**Search among crystals that contain nickel for a target shear modulus**

Sought is a crystal among 12 crystals that contain nickel whose shear modulus is 70.63 GPa (within 0.70 GPa). Candidates are calculated one after the other with EAM, using LAMMPS.

Values of volume per atom, known for each candidate from previous calculations, are summarised in the following table.

```
candidate          volume per atom (Å³)
Fe2Ni9Pt (P4/mmm)                 11.16
Al5CoNi4 (P4/m)                   11.43
Ni3Pd2Pt3 (Pmmm)                  13.30
Co4Ni3Cu5 (Pmm2)                  11.43
CoNiCu (P3m1)                     11.26
Fe2Ni2Mo (C2/m)                   12.51
FeNi2 (P-6m2)                     11.19
CoNiCu (Cm)                       11.34
Ni3Pd2Pt3 (P4mm)                  13.40
Ta4NiPt (I422)                    16.65
FeNi2Pd (P4/mmm)                  12.25
CoNiPt2 (R-3m)                    12.79
```

Earlier results for crystals that contain nickel show that those with a larger volume per atom mostly have a lower shear modulus. This was used to guide the choice of candidates.

For FeNi2, the first candidate, a shear modulus of 54.44 GPa is calculated. Since the value is too low, a smaller volume per atom is looked for. Fe2Ni9Pt (11.16 Å³) is chosen and gives 70.76 GPa. This crystal is therefore the one that was sought, and the search ends after two runs.